Calculations with PBE in CP2K are used to find out which pressure brings the Fermi velocity of Pd (fcc) to 2.85 ×10⁵ m/s, to within 0.01 ×10⁵ m/s. No settings other than 0, 1.5, 3, 4.5 and 6 GPa can be used in the calculations.

At 0 GPa, the first calculation gives 2.76 ×10⁵ m/s. Since the first result was too low and it came from the setting at the very end of the range, the search had to move in the only direction left. This led to 1.5 GPa, which gave 2.79 ×10⁵ m/s. A linear estimate from the last two runs gives about 4.5 GPa. The next run is therefore made at 4.5 GPa, the nearest available setting, and gives 2.85 ×10⁵ m/s. This is within the tolerance of the target, so the search ends here.